## Searching crystals of space group Imma for a chosen maximum zone-centre phonon frequency without LO shift

Task: pick out, from 16 crystals of space group Imma, one with a maximum zone-centre phonon frequency without LO shift of 216.8 cm⁻¹ (within 30.0 cm⁻¹). The maximum zone-centre phonon frequency without LO shift comes from SevenNet-0 runs in SevenNet, one crystal per run.

Each candidate's volume per atom is already known from earlier work. Here they are.

```
candidate  volume per atom (Å³)
MgZnSnO4                   12.2
BaPdS2                     23.2
Na2AlNiF7                  12.2
PdSnS2                     22.6
MoSnS4                     22.6
SrPtRu                     19.9
PtSnS4                     23.2
BaZrTi2O7                  12.7
Si2GeN4                     9.0
AlInO3                     10.3
SrCuPt                     19.5
YAlS3                      20.3
TiSnSe4                    25.6
ScZnGaO4                   11.6
HfVW                       17.4
HfNiMo                     16.1
```

We use a rule from earlier results for crystals of space group Imma. A larger volume per atom usually comes with a lower maximum zone-centre phonon frequency without LO shift. This guides the choice.

We begin with PtSnS4. It gives 329.1 cm⁻¹. A larger volume per atom should bring the value down. So we try TiSnSe4, at 25.6 Å³. The result is 241.3 cm⁻¹. This crystal meets the target of 216.8 cm⁻¹. The search is complete.